Which of the crystals that contain oxygen has the band gap we want?

Calculations with WC in PySCF are made one candidate at a time, to find which of 13 crystals that contain oxygen has a band gap of 2.094 eV, within 0.200 eV. The structures themselves come from an earlier relaxation with PBEsol.

The mean atomic mass of every candidate is already known and is listed below.

\begin{tabular}{lr}
\hline
candidate & mean atomic mass (u) \\
\hline
SiO2 (P3\_221) & 20.0 \\
SiO2 (P2\_13) & 20.0 \\
SnO2 (P2\_13) & 50.2 \\
Si2GeSnO8 (C2) & 31.3 \\
CO2 (P2\_13) & 14.7 \\
LaNbO4 (Cmmm) & 49.3 \\
GeO2 (P2\_13) & 34.9 \\
NdBi2BrO4 (P4/mmm) & 88.3 \\
BaTeO3 (P2\_1/m) & 62.6 \\
BaTiO3 (P4mm) & 46.6 \\
TiSnO3 (P4mm) & 42.9 \\
CaZrO3 (cubic perovskite) & 35.9 \\
YbTiWO6 (P4mm) & 55.6 \\
\hline
\end{tabular}

Earlier results for crystals that contain oxygen show that those with a higher mean atomic mass mostly have a smaller band gap, which helps guide the choice. Starting with CaZrO3, the calculation gives 3.304 eV. Since the value is above the target, LaNbO4 follows, its mean atomic mass of 49.3 u being higher. It returns 1.904 eV. That matches the target of 2.094 eV, so this crystal is the one sought.